The aim here is to find which of 16 crystals that contain tin has a volume per atom of 31.5 Å³ within 0.6 Å³, calculating the volume per atom with PBE in VASP for one candidate at a time.

Each candidate's mean atomic mass, available before the search, appears in the table below.

```json
[
  {"candidate": "TiSnS4", "structure": "P4/mmm", "mean atomic mass (u)": 49.14},
  {"candidate": "Ga2SnSe", "structure": "P6/mmm", "mean atomic mass (u)": 84.28},
  {"candidate": "Sn4Se", "structure": "F-43m", "mean atomic mass (u)": 110.76},
  {"candidate": "Sn2As2Te", "structure": "P-4m2", "mean atomic mass (u)": 102.97},
  {"candidate": "Zn2Sn5N", "structure": "I4/mmm", "mean atomic mass (u)": 92.29},
  {"candidate": "Sn2C", "structure": "P-3m1", "mean atomic mass (u)": 83.14},
  {"candidate": "SnPb2O3", "structure": "P4mm", "mean atomic mass (u)": 96.85},
  {"candidate": "Zn3SnO", "structure": "Pmma", "mean atomic mass (u)": 66.17},
  {"candidate": "Mn2Sn", "structure": "R-3m", "mean atomic mass (u)": 76.20},
  {"candidate": "CaGaSnSb", "structure": "P3m1", "mean atomic mass (u)": 87.57},
  {"candidate": "MgSnO2", "structure": "R-3m", "mean atomic mass (u)": 43.75},
  {"candidate": "Sn3Sb2", "structure": "P-3m1", "mean atomic mass (u)": 119.93},
  {"candidate": "GeSn2O3", "structure": "Pmmn", "mean atomic mass (u)": 59.67},
  {"candidate": "Sn2PbO2", "structure": "P3m1", "mean atomic mass (u)": 95.32},
  {"candidate": "GeSn2", "structure": "P3m1", "mean atomic mass (u)": 103.35},
  {"candidate": "Sn2TeS", "structure": "P6_3/mmc", "mean atomic mass (u)": 99.27}
]
```

Since earlier results for crystals that contain tin mostly pair a higher mean atomic mass with a larger volume per atom, candidates were chosen with this in mind.

1. Starting with Sn2PbO2, the calculation yields 22.9 Å³.
2. To raise the value, the search moves to a higher mean atomic mass and takes Sn3Sb2 (119.93 u), which gives 31.5 Å³.

That matches 31.5 Å³ within the tolerance, so this crystal is the one being looked for.